## Progress report: pressure and the volume per atom of TaS2 (CdI2 type)

For TaS2 (CdI2 type), I want to know at which pressure the volume per atom equals 15.39 Å³ to within 0.40 Å³. I run the unnamed code with PBE+D3(BJ) at a series of settings to find out. I can only run calculations at the following settings: -2, -1, 0, 3, 7, 15, 50, 75 and 100 GPa.

My first calculation was at 0 GPa. The result is 18.52 Å³.

The value so far was too high. Since pressure lowers the volume per atom, I moved to 15 GPa, on the side this points to, and obtained 15.56 Å³. That is close enough to the target of 15.39 Å³, and the search ends here.